### Search among crystals that contain zirconium for a given effective hole mass

Among 9 crystals that contain zirconium, we look for one with an effective hole mass of 0.58 mₑ, to within 0.02 mₑ. Candidates are calculated one after another with r2SCAN+D3(BJ) in VASP 6.6.1. From earlier calculations, the band gap of every candidate is known. The values are:

```
candidate,structure,band gap (eV)
ZrHfSe3S,C2/m,0.6
ZrI4,P2/c,2.1
ZrSn3Se4S4,P-3m1,1.0
ZrSn2Se3S3,Cm,0.7
ZrHfSnS6,P3m1,1.3
Zr2Hf3S10,C2/m,1.2
ZrHf4Se10,C2/m,0.8
ZrHf2Se4S2,Cm,0.9
ZrHf2Se3S3,P3m1,0.5
```

The choice is guided by earlier results for crystals that contain zirconium: in these, a larger band gap mostly comes with a larger effective hole mass. We start with ZrHfSe3S. The result is 0.28 mₑ. Since the value is below the target, we move to a larger band gap and take Zr2Hf3S10, whose band gap is 1.2 eV. The result is 0.79 mₑ. Fitting a straight line to the last two results gives a band gap of roughly 1.0 eV. Of those left, ZrSn3Se4S4 (1.0 eV) is nearest, and its value is 0.58 mₑ. This crystal meets the target 0.58 mₑ within the tolerance, so it is the one sought. The search ends after three runs.